At which pressure does the maximum zone-centre phonon frequency without LO shift of Si3C (P-4m2) reach 629.53 cm⁻¹, within 3.00 cm⁻¹? We answer this with PBE calculations in the unnamed plane-wave code. Calculations are available only at 0, 3, 6 and 9 GPa.

At 9 GPa, the result is 666.19 cm⁻¹. The opening run at an extreme setting came out too high, which leaves settings on one side only. At 3 GPa, the value is 627.72 cm⁻¹. This meets the target of 629.53 cm⁻¹ within tolerance, ending the search after two runs. By interpolation, the value 629.53 cm⁻¹ itself corresponds to about 3.28 GPa.